Calculations with r2SCAN in VASP 6.6.1 were used to determine at which share of Nb replaced by Zr the mean nearest-neighbour distance of TaNbN (P31m) came to 2.1744 Å, within 0.0020 Å. Runs could be performed only at 0, 33.3, 66.7 and 100 %.

The first run, at 100 %, gave 2.1995 Å.

Since the first run was at the limit of the range and gave too high a value, every remaining candidate lay on one side of it. The following run used 33.3 % and returned 2.1549 Å.

A straight line through the last two runs reached the target at about 62 %. The nearest available setting was 66.7 %, which gave 2.1749 Å.

This met the target within the tolerance, which concluded the search.

All runs described above are listed below in the order in which they were carried out.

| share replaced (%) | mean nearest-neighbour distance (Å) |
|---|---|
| 100 | 2.1995 |
| 33.3 | 2.1549 |
| 66.7 | 2.1749 |